### Finding a crystal with a chosen volume per atom among crystals of space group F-43m

We look for a crystal with a volume per atom of 31.503 Å³, give or take 0.600 Å³, among 11 crystals of space group F-43m. Each candidate is calculated in turn with PET-OMAD-S in UPET.

Below are the candidates together with their known mean atomic mass.

| candidate | mean atomic mass (u) |
|---|---|
| CsKInAgCl6 | 60.74 |
| NbVMo2 | 83.94 |
| KLaZrNbO6 | 45.81 |
| NaLiSiH6 | 7.12 |
| MgCdAgSn | 90.82 |
| BaZrSnPbO6 | 65.05 |
| Al2SbAs | 62.66 |
| GaInSb2 | 107.02 |
| Li2GaRh | 46.63 |
| AlAgRuW | 104.94 |
| BaTiSnPbO6 | 60.71 |

Earlier results for crystals of space group F-43m show that those with a higher mean atomic mass mostly also have a larger volume per atom. We used this to guide the choice of candidates.

Our first candidate, NaLiSiH6, gives a volume per atom of 9.626 Å³. Too low, so we move to a higher mean atomic mass. The candidate MgCdAgSn has 90.82 u and gives 20.859 Å³. The last result falls short, so we go to GaInSb2, where the mean atomic mass is higher (107.02 u). The calculation gives 31.581 Å³. Since this crystal meets the target, we stop here.